# A scan over the biaxial strain in the (001) plane to reach a wanted density for NiCu (I4_1/amd)

Our aim is a density of 8.78 g/cm³ for NiCu (I4_1/amd), within 0.01 g/cm³. The setting to vary is the biaxial strain in the (001) plane, and each run is a PBE calculation in CP2K. Runs can be done at 0, +0.75, +1.5 and +2.25 %, but not at any setting in between or beyond.

We start at 0 % and get 8.81 g/cm³.

Physics helps here: stretching a crystal usually lowers its density. As the current value is too high, we move to +0.75 %. The result is 8.78 g/cm³. This lies within the tolerance, and we stop here after two runs.